## Locating the biaxial strain in the (0001) plane that yields a desired band gap for Mo2SeS3 (P-3m1)

We determine the biaxial strain in the (0001) plane at which Mo2SeS3 (P-3m1) attains a band gap of 0.999 eV to within 0.004 eV, using HSE06@PBE in GPAW 26.7.0. Before the calculations, each crystal structure was relaxed with PBE+D3(BJ). No setting other than 0, +1, +2 and +3 % can be sampled.

We start at +1 % and obtain 0.990 eV. The value is too low. To learn which way to move, a second run at +2 % is made, giving 0.972 eV. That step was in the wrong direction. A run on the opposite side, at 0 %, yields 1.011 eV. The target of 0.999 eV is bracketed by the neighbouring settings 0 % and +1 %, and no setting lies in between. Of the two, +1 % comes closer with 0.990 eV, still outside the tolerance. Linear interpolation suggests about +0.6 %.